Aim: find the biaxial strain in the (0001) plane at which Zr3Si3N8 (R3) has a band gap of 3.781 eV, within 0.004 eV. Calculations with HSE06@PBE in GPAW. All structures had been relaxed with r2SCAN prior to the calculations. Available settings for the runs: -2.4, -1.2, 0, +1.2 and +2.4 %. No other values can be run.

Starting at 0 %, the result is 3.810 eV. With the value too high and only one run so far, the next run is at +1.2 %. It gives 3.783 eV. That meets the target 3.781 eV within tolerance. Search stopped after two runs.